Search among 13 crystals of space group P6_3/mmc for one with a maximum zone-centre phonon frequency without LO shift of 201.2 cm⁻¹, with a tolerance of 30.0 cm⁻¹. The maximum zone-centre phonon frequency without LO shift of each candidate is calculated in turn, with PBEsol in GPAW 26.7.0. Previous calculations give these volumes per atom for the candidates.

| candidate | volume per atom (Å³) |
|---|---|
| Na3Sb | 28.8 |
| SrAgP | 22.6 |
| NaAuSe | 22.7 |
| ReB2 | 9.0 |
| AlCuO2 | 10.0 |
| Na3As | 24.7 |
| Ti3Al | 16.1 |
| NaH | 16.2 |
| SiGe3C2 | 12.7 |
| Li3P | 14.6 |
| K3Sb | 41.5 |
| InCuO2 | 13.6 |
| Na3P | 23.1 |

Earlier results for crystals of space group P6_3/mmc show that those with a larger volume per atom mostly have a lower maximum zone-centre phonon frequency without LO shift. This guides the choice among the candidates.

1. Starting with ReB2, the result is 801.9 cm⁻¹.
2. The result lies above the target, so the search moves to a larger volume per atom. Na3Sb, at 28.8 Å³, gives 199.5 cm⁻¹.

The search ends with Na3Sb, which gives 199.5 cm⁻¹, close enough to 201.2 cm⁻¹.